This search looks for the biaxial strain in the (0001) plane that brings the minimum direct gap of MoS2 (P6_3/mmc) to 1.80 eV within 0.02 eV, using GPAW 26.7.0 with PBE+D3(BJ). The settings available for a run are -1, 0, +1 and +2 %, and nothing in between.

The first run, at 0 %, gives 1.69 eV. Too low so far. A second run at +2 % will show which direction to take, and it gives 1.48 eV.

Going by a straight line through the two latest results, the target should be at roughly −1.0 %. So we take −1 %, the nearest available, and obtain 1.80 eV. That is close enough to 1.80 eV, and the search ends after three runs.